To find a crystal among 8 elemental crystals with a shear modulus of 49.28 GPa (within 1.00 GPa), I calculated candidates one at a time using optB88-vdW in VASP.

Here is the mean nearest-neighbour distance for each candidate, taken from earlier calculations:

```
candidate  mean nearest-neighbour distance (Å)
Mo (bcc)                                2.7399
Ti (hcp)                                2.8572
Al (fcc)                                2.8657
Mn (bcc)                                2.4105
Cu (fcc)                                2.5639
Ag (fcc)                                2.9199
Pt (fcc)                                2.8141
Au (fcc)                                2.9415
```

For elemental crystals, earlier results suggest that a larger mean nearest-neighbour distance usually comes with a lower shear modulus, so the choice follows that trend.

I began with Au and got a shear modulus of 16.93 GPa. Too low. Moving to a smaller mean nearest-neighbour distance, the next candidate is Mo at 2.7399 Å, giving 113.19 GPa. Drawing a straight line through the last two points, the target sits near a mean nearest-neighbour distance of 2.8737 Å. The closest remaining candidate is Al at 2.8657 Å, which gives 19.26 GPa. From a linear estimate, the target should be near a mean nearest-neighbour distance of 2.8255 Å. Among the remaining crystals, Pt (2.8141 Å) is closest and gives 49.72 GPa. This crystal matches 49.28 GPa within tolerance, which ends the search.